The aim was to find the share of Zn replaced by Cu that brings the distance to the site's neighbours of Zn4Te2SeS (Amm2) to 2.4972 Å, within 0.0030 Å. I calculated it with PBE in CP2K. I can only run the calculation at the following settings: 0, 6.25, 12.5 and 25 %.

At 0 %, the first run gives 2.5655 Å.
At the extreme setting used first, the result was too high. I therefore turned to the remaining side and ran 6.25 %, which gives 2.5142 Å.
The change went the right way but fell short. Going further, to 25 %, gives 2.4973 Å.
I stopped here: 25 % gives 2.4973 Å, which meets the target.

All runs are collected in the following table in the order in which they were carried out.

| share replaced (%) | mean distance to neighbours (Å) |
|---|---|
| 0 | 2.5655 |
| 6.25 | 2.5142 |
| 25 | 2.4973 |